Among 13 crystals of four elements, the aim was a maximum zone-centre phonon frequency without LO shift of 652.70 cm⁻¹ to within 40.00 cm⁻¹. Each candidate was calculated in turn with PET-MAD-S 1.6 in UPET 0.3.1.

Earlier calculations had given the volume per atom for every candidate, as listed below.

```
candidate,volume per atom (Å³)
Hf2H4SeS (P4/mmm),19.228
In6Sb3As2P (Pm),31.033
AlGaTlP3 (Imm2),22.572
HfMoH2O6 (R-3),8.982
AlBSbN (Pmm2),14.623
Al3B2Sb3As2 (R3m),22.520
Zn3Cd3Te5Se (P3m1),30.779
InBSbP (R3m),21.749
TiNb4C2N3 (R-3m),10.832
Al3AsPN (Imm2),17.166
ZrMoCN (P-3m1),11.752
Pb2AsPS6 (C2/m),21.253
Ga2InSbAs2 (Imm2),26.481
```

In earlier results for crystals of four elements, the maximum zone-centre phonon frequency without LO shift was mostly lower when the volume per atom was larger. The candidates were chosen with this in mind.

For the first candidate, AlGaTlP3, the maximum zone-centre phonon frequency without LO shift came out as 423.56 cm⁻¹. To bring the value up, we picked Al3AsPN, with a smaller volume per atom of 17.166 Å³, and obtained 548.78 cm⁻¹. A straight line through the last two results put the target at a volume per atom of about 12.680 Å³. Of those left, ZrMoCN came nearest, at 11.752 Å³, and gave 630.08 cm⁻¹. This was the crystal being looked for, and the search ended there.